Among 8 crystals of space group I4/mmm, we look for one with a mean nearest-neighbour distance of 2.526 Å, to within 0.009 Å. Candidates are calculated one after another with PW91 in VASP.

The candidates, with their known mean atomic mass:

```
candidate  mean atomic mass (u)
Si                        28.09
CoNi2Sn6                  98.73
CsMn2P2                   60.95
CaC2                      21.37
HfAl8Co4                  48.47
CoNi2Si6                  38.31
Al6CoNi2                  37.58
CoNi2Ge6                  68.01
```

Within crystals of space group I4/mmm, earlier results show that candidates with a higher mean atomic mass mostly have a larger mean nearest-neighbour distance. The next candidate is chosen accordingly.

1. CoNi2Sn6 is calculated first and gives 2.706 Å.
2. To lower the result, CsMn2P2 is taken next, with a lower mean atomic mass of 60.95 u. It gives 2.547 Å.
3. From the last two results, a straight line places the target near a mean atomic mass of 55.96 u. Nearest among those left: HfAl8Co4 (48.47 u). Result: 2.523 Å.

The result is within the tolerance, so this is the crystal that was looked for.